Our target is a band gap of 1.945 eV for SrSnO3 (Imma), within 0.030 eV. We vary the biaxial strain in the (100) plane and calculate each setting with LDA in FLEUR. All structures here are relaxed beforehand with HSE06. Here the calculation accepts only a few settings, namely -2, -1, 0, +1 and +2 %.

At 0 %, our first run yields 1.823 eV. We fall short of the target, but one point does not tell us which way to move. A second run at +2 % gives 1.489 eV. If we draw a straight line through the last two results, it hits the target near −0.7 %. At −1 %, the nearest setting, we obtain 1.948 eV. We are now within the tolerance, so no further run is needed. The search takes three runs in total.